At which biaxial strain in the (100) plane does the density of HfO2 (P4_2/nmc) reach 10.972 g/cm³, within 0.020 g/cm³? PET-MAD-S 1.6 calculations in UPET answer this. Only the settings -3.6, -2.4, -1.2 and 0 % can be computed.

A first calculation at -1.2 % returns 10.642 g/cm³.

It is known that stretching a crystal usually lowers its density. The value so far is too low, so the search continues with -2.4 %, which yields 10.806 g/cm³.

Drawing a straight line through the last two points puts the target near -3.6 %. At -3.6 %, the nearest available setting, the value is 10.975 g/cm³.

That result meets the target of 10.972 g/cm³ within the tolerance. The search stops after three runs.

The runs, in the order performed, are as follows.

```
strain (%)  density (g/cm³)
-1.2                 10.642
-2.4                 10.806
-3.6                 10.975
```